Here the search runs over 11 crystals that contain selenium. The aim is a volume per atom of 19.154 Å³, within 0.500 Å³, and each candidate is calculated separately with PET-OMat-S+D3(BJ) in UPET. The mean atomic mass is already known for all candidates. It is listed in the following table.

| candidate | structure | mean atomic mass (u) |
|---|---|---|
| Hg2SeS | P-4m2 | 128 |
| Re2MoSe4 | P1 | 112 |
| Bi2Sb2Te5Se | P2/m | 138 |
| As2Te2Se | R3m | 97 |
| ScSb3Te4Se2 | R3m | 108 |
| WMo3Se8 | Imm2 | 92 |
| Ga4In2Se3S3 | Cm | 70 |
| BaSe3 | P-42_1m | 94 |
| Zn4SeS3 | P3m1 | 55 |
| Cd2TeSe | P-4m2 | 108 |
| W2Se3S | P-3m1 | 106 |

The choice is guided by what earlier results show for crystals that contain selenium: a higher mean atomic mass usually comes with a larger volume per atom.

For Re2MoSe4, the first candidate, the calculation gives a volume per atom of 20.597 Å³.

The result lies above the target. We therefore turn to a crystal with a lower mean atomic mass, namely W2Se3S (106 u), and obtain 19.355 Å³.

Its result lies within the tolerance of the target, so this is the crystal sought, found after two runs.